### Tuning the minimum direct gap of SrCd3F8 (Pm-3m) through the pressure

Which pressure gives SrCd3F8 (Pm-3m) a minimum direct gap of 3.65 eV? A result within 0.01 eV counts as a hit. Runs are made with PBEsol in Quantum ESPRESSO. The calculations can be done only at 0, 2, 4, 6 and 8 GPa.

The first setting tried is 0 GPa. It yields 3.46 eV. The first run used the setting at one end of the range, and its result was too low. Only settings on one side of it are left. The next run uses 4 GPa. It gives 3.59 eV. By a straight line through the last two points, the target lies at about 5.8 GPa. We run at 6 GPa, the nearest setting. This gives 3.65 eV. The result agrees with 3.65 eV within the tolerance. The search ends after three runs.